At which pressure does the lattice parameter b of MgZnHg2O4 (Pmmm) reach 4.62 Å, within 0.01 Å? This is determined by calculations with PBE in VASP. The available settings are limited to 0, 4, 8 and 16 GPa.

At 8 GPa, 4.58 Å is obtained.

Result so far: too low. It is known that pressure usually shortens the lattice parameters. Accordingly, 4 GPa was run next and gave 4.62 Å.

The result lies within the tolerance of the target, so the search was ended after two runs.